This section determines, by PBE calculations in Quantum ESPRESSO 7.5, the pressure that brings the Fermi velocity of CdSnSeS (P4/mmm) to 7.464 ×10⁵ m/s with a tolerance of 0.010 ×10⁵ m/s. Runs may be carried out at 0, 1, 2, 3 and 4 GPa, and at no other settings.

At 0 GPa, the starting point, the result is 7.235 ×10⁵ m/s. Next is 1 GPa, which gives 7.312 ×10⁵ m/s. It was chosen because the first run, at an extreme of the range, gave a value below the target, so only one side of the range was left to search. The last two points, joined by a straight line, meet the target at around 3.0 GPa. Taking the nearest available setting, 3 GPa, the result is 7.427 ×10⁵ m/s. A straight line through the last two runs reaches the target at about 3.6 GPa. The nearest available setting is 4 GPa, which gives 7.469 ×10⁵ m/s. That lies within tolerance of the target of 7.464 ×10⁵ m/s, and the search stops after four runs.